It is to be determined which of 11 crystals that contain phosphorus reaches a volume per atom of 22.0 Å³, with a tolerance of 0.4 Å³. The calculations are run one candidate at a time in GPAW 26.7.0, with r2SCAN+D3(BJ). Known values of mean atomic mass for all candidates are given in the following table.

| candidate | structure | mean atomic mass (u) |
|---|---|---|
| AlGa2P2N | P3m1 | 40 |
| Al4AsP3 | P3m1 | 34 |
| CaBe2P2 | P-3m1 | 24 |
| InB5P3N3 | P3m1 | 25 |
| AlPS4 | P-42c | 31 |
| AlB3P4 | Cm | 23 |
| Al2PN | P3m1 | 25 |
| Ga3As2P | I-4m2 | 65 |
| Ga3AsP2 | Imm2 | 58 |
| TiSiP2I2 | Pm | 65 |
| Zn2PF | P-6m2 | 45 |

The candidates were chosen with the help of a trend seen in earlier results for crystals that contain phosphorus: where the mean atomic mass is higher, the volume per atom is mostly larger as well.

1. The search is started with Al2PN. Its volume per atom is found to be 14.8 Å³.
2. The result is below the target. Zn2PF, whose mean atomic mass is higher (45 u), is calculated next, and 16.4 Å³ is obtained.
3. Since the value is too low, a higher mean atomic mass is looked for. Ga3As2P (65 u) is chosen and gives 21.8 Å³.

This crystal is therefore the one that was sought, and the search ends after three runs.